Lattice parameter b of BiSb3Te6 (single layer) as a function of share of Te replaced by Se

The aim is to find the share of Te replaced by Se at which BiSb3Te6 (single layer) has a lattice parameter b of 7.32 Å to within 0.02 Å. Each run is a PET-OMat-S+D3(BJ) calculation in UPET. Calculations are available only at 0, 33.3, 50, 83.3 and 100 %.

The first run, at 100 %, gives 7.02 Å. Too low a value from the first run, made at the outermost setting, leaves one side to search. Running 50 % next yields 7.18 Å. The last two runs, joined by a straight line, point to about 6 %. At 0 %, the nearest setting available, the result is 7.46 Å. A linear estimate from the last two points gives about 25 %. The closest setting available, 33.3 %, gives 7.31 Å. The tolerance is met, and the search concludes.